Using r2SCAN+rVV10 in VASP 6.6.1, we searched for the biaxial strain in the (0001) plane at which SiGe5N8 (R-3m) has a minimum direct gap of 2.067 eV, within 0.030 eV. Structural relaxation had been done with PBEsol before these calculations. Only 0, +1, +2 and +3 % are available as settings for the runs.

At 0 %, the result is 2.655 eV. An extreme setting was tried first. It gave a value that was too high, which left settings on one side only. The second run, with +2 %, gave 2.372 eV. The target was not yet reached, so we went on to +3 %. It gives 2.075 eV. This is within the tolerance, and the search ends.

The following table gives every run, in the order in which it was carried out.

| strain (%) | minimum direct gap (eV) |
|---|---|
| 0 | 2.655 |
| 2 | 2.372 |
| 3 | 2.075 |